We search 10 crystals that contain oxygen for one with a maximum atomic spin moment of 0.83 μB, give or take 0.20 μB, running PBE in CP2K for one candidate at a time. The structures come from an earlier relaxation with PBEsol, a different method from the one used here.

Earlier calculations give the density of states near the Fermi level for each candidate, listed in the table below.

```
candidate         structure  DOS within 0.2 eV of the Fermi level (states/eV per atom)
Sr2NbRuO6            P4/mmm                                                       0.45
SrFeO3     cubic perovskite                                                       0.21
MgFeO2                 R-3m                                                       0.42
La2GaRuO6            P4/mmm                                                       0.30
RuSnPb2O6              I4/m                                                       0.43
NbMn2RuO6                R3                                                       0.36
CrNiO3                  R3c                                                       1.19
FeBO3                  R-3c                                                       0.22
CaFeO2               P4/mmm                                                       0.43
YFeO3      cubic perovskite                                                       0.48
```

Among crystals that contain oxygen, a higher density of states near the Fermi level mostly goes with a smaller maximum atomic spin moment, according to earlier results. The search uses this to pick candidates. First candidate: CaFeO2. Its maximum atomic spin moment comes out at 2.77 μB. Too high. We pick YFeO3 with a higher density of states near the Fermi level of 0.48 states/eV per atom and obtain 2.40 μB. The result lies above the target. Next is CrNiO3, whose density of states near the Fermi level is higher (1.19 states/eV per atom), and it yields 0.00 μB. The search stops here after three runs. The results so far and the search rule put the wanted density of states near the Fermi level between 0.48 states/eV per atom and 1.19 states/eV per atom, but none of the untried candidates falls in that range. The closest result is 0.00 μB for CrNiO3.